### Target lattice parameter a of MnTe (NiAs type): determination of the pressure

At which pressure does the lattice parameter a of MnTe (NiAs type) reach 3.80 Å, within 0.01 Å? Calculations with PBEsol in VASP answer this. Calculations are available only at 0, 2, 4 and 6 GPa.

A first run at 0 GPa yields 3.99 Å.

With the value too high and given that pressure usually shortens the lattice parameters, the next run uses 4 GPa. It gives 3.86 Å.

A linear estimate from the last two runs puts the target near 5.8 GPa. The closest setting available is 6 GPa, which gives 3.80 Å.

The result is within the tolerance, so the search stops here, after three runs.